To find which of 8 oxygen-doped crystals reaches a substitution energy of -2.87 eV within 0.08 eV, candidates are calculated in turn with LDA in the unnamed code. The table below gives the distance to the site's neighbours of each candidate, taken from earlier calculations.

| candidate | crystal structure | defect | mean distance to neighbours (Å) |
|---|---|---|---|
| Al2Ga2PN3 | Pm | O-doped, cell of 32 atoms | 2.14 |
| YIn3N4 | Pm-3m | O-doped, cell of 32 atoms | 2.39 |
| Ti6C5N | C2/m | O-doped, cell of 36 atoms | 2.16 |
| MoN | P6_3mc | O-doped, cell of 32 atoms | 2.20 |
| Y2ScAlN4 | R-3m | O-doped, cell of 32 atoms | 2.31 |
| Hf4CN2 | I4/mmm | O-doped, cell of 35 atoms | 2.29 |
| Cs2HgF4 | I4/mmm | O-doped, −1.5% biaxial strain in the (001) plane, cell of 35 atoms | 1.99 |
| YSc2In2N5 | Imm2 | O-doped, cell of 30 atoms | 2.32 |

Earlier results for oxygen-doped crystals show that those with a larger distance to the site's neighbours mostly have a lower substitution energy. This trend guides the choice of the next candidate. Starting with O-doped Cs2HgF4, we obtain 3.61 eV. To bring the value down toward the target, we move to a larger distance to the site's neighbours with O-doped YSc2In2N5, whose distance to the site's neighbours is 2.32 Å. Its result is -2.58 eV. As the result exceeds the target, we turn to a crystal with a larger distance to the site's neighbours, namely O-doped YIn3N4 (2.39 Å), which yields -3.27 eV. No untried candidate has a distance to the site's neighbours between 2.32 Å and 2.39 Å, which is the range that the results and the search rule point to. The nearest value found was -2.58 eV, for O-doped YSc2In2N5. For this reason the search is closed without a match.